Calculations in Quantum ESPRESSO 7.5 with PBEsol are used here. They should find the strain along [0001] under uniaxial stress at which ZnCdO2 (P3m1) reaches a uniaxial stress of -1.109 GPa, within 0.200 GPa. The choice of settings is fixed. Calculations can be done at -2, -1, +1 and +2 %, and at no other values.

Run one is at -2 %. It yields -2.153 GPa. We know that more stretching needs more tensile stress. The current value is too low. This points to -1 % as the next setting. The result is -1.118 GPa. This is within the tolerance. The search ends.